Among 10 films with (001) faces that contain molybdenum, I want one whose surface energy is 3.3 J/m², within 0.1 J/m². I run PBE in GPAW 26.7.0, one candidate after another.

From previous calculations, the candidates have the following mean nearest-neighbour distances:

```
candidate      crystal structure    film  mean nearest-neighbour distance (Å)
MoSiGe(001)                 Cmcm   4.6 Å                                 2.55
Fe2MoB4(001)                Immm   6.3 Å                                 1.95
Co2MoB4(001)                Immm  12.4 Å                                 1.94
Ti2MoSi6(001)               C222   6.5 Å                                 2.57
MoGe(001)                  P2_13   5.0 Å                                 2.50
WMo6(001)                   C2/m  10.4 Å                                 2.62
WMo2Si6(001)                C222  19.9 Å                                 2.54
FeMoGe2(001)                P2_1   9.8 Å                                 2.40
W5Mo2(001)                  C2/m  10.5 Å                                 2.64
Mo(001)                      bcc  11.1 Å                                 2.68
```

For films with (001) faces that contain molybdenum, I know from earlier results that the surface energy is mostly higher when the mean nearest-neighbour distance is larger. I pick candidates accordingly. FeMoGe2(001) comes first. It gives 1.8 J/m². Below target. The next choice is Mo(001), with a larger mean nearest-neighbour distance of 2.68 Å, giving 3.3 J/m². This crystal meets the target. Done after two runs.